**Sc2AlGaIn2N6 (Pm): finding the biaxial strain in the (010) plane that gives a target minimum direct gap**

This section finds the biaxial strain in the (010) plane that gives Sc2AlGaIn2N6 (Pm) a minimum direct gap of 1.80 eV, within 0.01 eV. All runs used PBE as implemented in ABINIT. Only -1, -0.5, 0, +0.5 and +1 % are available as settings for the runs.

We started at +0.5 %. This gives 1.67 eV. The value is too low, and one run does not show which way to go. A run at -0.5 % gives 1.77 eV. The linear estimate is -0.80 %. The nearest setting we can use is -1 %. It gives 1.81 eV. This lies within the tolerance, which ends the search after three runs.